## Selecting one of the crystals that contain yttrium by its band gap

This section searches 8 crystals that contain yttrium for a band gap of 1.528 eV, with a tolerance of 0.060 eV. The band gap is calculated for each candidate in turn, with optB88-vdW in VASP 6.6.1. The calculations start from structures that had already been relaxed with PBE+D3(BJ).

For each candidate, the mean atomic mass is already known:

| candidate | structure | mean atomic mass (u) |
|---|---|---|
| Y2SeS2 | P-3m1 | 64.18 |
| Y4TeSeO4 | C2/m | 62.62 |
| YTaTe2Se2 | P-6m2 | 113.83 |
| YZrCl2 | R3m | 62.76 |
| YCuCl4 | P2/m | 49.04 |
| LaYTe6 | Amm2 | 124.18 |
| YVTe2Se2 | P-6m2 | 92.17 |
| YTaBr7Cl | P1 | 86.46 |

In earlier results for crystals that contain yttrium, mean atomic mass and band gap have mostly moved in opposite directions, a higher mean atomic mass going with a smaller band gap. This helps decide which candidate to try.

The search starts with YTaTe2Se2, whose band gap comes out as 0.000 eV.

The result is below the target. The next candidate, Y4TeSeO4, has a lower mean atomic mass of 62.62 u and gives 1.508 eV.

This is the crystal the search was looking for, found after two runs.